**A wanted Debye temperature among crystals of space group P3m1**

We look for a Debye temperature of 623 K, within 20 K, among 16 crystals of space group P3m1. Each candidate is calculated in turn with PBEsol in the unnamed plane-wave code.

Each candidate's mean atomic mass is known beforehand:

| candidate | mean atomic mass (u) |
|---|---|
| Al2GaB3P6 | 28.5 |
| InCu2Au | 109.7 |
| Hf2NbCN2 | 81.7 |
| Ga2In4As3N3 | 72.1 |
| Al2RhIr | 87.3 |
| ScAlN2 | 25.0 |
| V3Al2WC2 | 51.8 |
| AgIrRuMo | 124.3 |
| TaWMoP3 | 92.3 |
| NbAlCO | 37.0 |
| Cd3Te2Se | 111.9 |
| Si3Ge | 39.2 |
| In6SbAs5 | 98.8 |
| Al3Ga2InP6 | 43.4 |
| RuWN2 | 78.2 |
| TiNb2CN2 | 45.6 |

In previous results for crystals of space group P3m1, the Debye temperature is mostly lower when the mean atomic mass is higher. That trend guides which candidate to try.

Candidate 1 is TaWMoP3. The calculation gives 492 K. Since the value lies below the target, we take RuWN2, whose mean atomic mass is lower at 78.2 u. Its result is 407 K. RuWN2 does not follow the rule of thumb: its result is further from the target. Other factors besides mean atomic mass play a part, so we go on. Since the value lies below the target, we take Si3Ge, whose mean atomic mass is lower at 39.2 u. Its result is 518 K. The result is too low. We move to a crystal with a lower mean atomic mass, ScAlN2 (25.0 u), which gives 630 K. That matches the target 623 K within the tolerance, and the search ends after four runs.